Which share of O replaced by S gives ZrHfN2O (Cm) the lattice parameter c we want

For ZrHfN2O (Cm), I searched for the share of O replaced by S that gives a lattice parameter c of 8.55 Å, within 0.03 Å. The runs used r2SCAN in VASP. At the moment the only settings I can compute are 0, 33.3, 66.7 and 100 %.

I started at 0 %. That gives 8.17 Å.

Since the first run already used a setting at the end of the range, there was nowhere to go but back. Its value had been too low. I moved to 66.7 %. That run gives 8.54 Å. That result meets the target within the tolerance. No further runs are needed.